# Which of the films with (110) faces has the wanted electron affinity

We search 11 films with (110) faces for one with an electron affinity of 3.2 eV, within 0.1 eV. Each candidate is calculated separately with HSE06@PBE in GPAW 26.7.0. Geometries were taken from an earlier relaxation with LDA. Earlier calculations provide the following values of band gap for the candidates.

| candidate | crystal structure | film | band gap (eV) |
|---|---|---|---|
| KNa2AgH4(110) | – | 10 Å, Ag at the surface | 2.2 |
| SrO(110) | rock salt | 3.6 Å | 3.2 |
| Mg3Cd2O5(110) | – | 8 Å, Cd at the surface | 2.4 |
| In2Si2O7(110) | C2/m | 10.3 Å | 4.4 |
| Ta2O5(110) | Cmmm | 3.7 Å | 4.7 |
| ZrSnS4(110) | Imma | 10.2 Å | 2.0 |
| CaF2(110) | fluorite | 9.4 Å | 7.6 |
| Na2S(110) | antifluorite | 15.8 Å | 3.3 |
| RbBr(110) | CsCl type | 16.8 Å | 5.0 |
| GaSb(110) | zinc blende | 4.3 Å | 1.5 |
| ZrHfO4(110) | I4_1/a | 3.5 Å | 5.5 |

Among films with (110) faces, band gap and electron affinity mostly move in opposite directions: a larger band gap tends to mean a smaller electron affinity. This guides our choice. We start with In2Si2O7(110), which gives 4.3 eV. Since the result is too high, the next candidate has a larger band gap: ZrHfO4(110), at 5.5 eV, giving 1.6 eV. The linear estimate is a band gap of about 4.8 eV. The closest remaining candidate is Ta2O5(110), at 4.7 eV, which gives 3.2 eV. This crystal fits, and the search is done after three runs.